Which of 10 crystals that contain indium has a transverse speed of sound of 1.9 km/s, within 0.1 km/s? I worked through them one at a time with PET-OMat-S calculations in UPET.

For each candidate, the mean nearest-neighbour distance is known from earlier calculations and is shown below.

| candidate | structure | mean nearest-neighbour distance (Å) |
|---|---|---|
| Li2GdIn | Heusler | 3.00 |
| AlGa6InSb8 | F-43m | 2.70 |
| YInN2 | P-3m1 | 2.40 |
| ScInPd2 | Heusler | 2.85 |
| InN | zinc blende | 2.19 |
| ScGa2In3N6 | Cm | 2.04 |
| Al2In2SbAs3 | Pm | 2.55 |
| Na3In2CoO6 | C2/m | 2.14 |
| YSc2InN4 | P1 | 2.27 |
| In4NiAg6Au | Cm | 2.85 |

Earlier results for crystals that contain indium suggest that the transverse speed of sound is mostly lower when the mean nearest-neighbour distance is larger. That guided my choice.

The first candidate is Al2In2SbAs3, and its transverse speed of sound comes out as 2.5 km/s. Since the value is too high, the next choice is ScInPd2, whose mean nearest-neighbour distance is larger at 2.85 Å. The result is 1.9 km/s. So ScInPd2, at 1.9 km/s, meets the target of 1.9 km/s after two runs.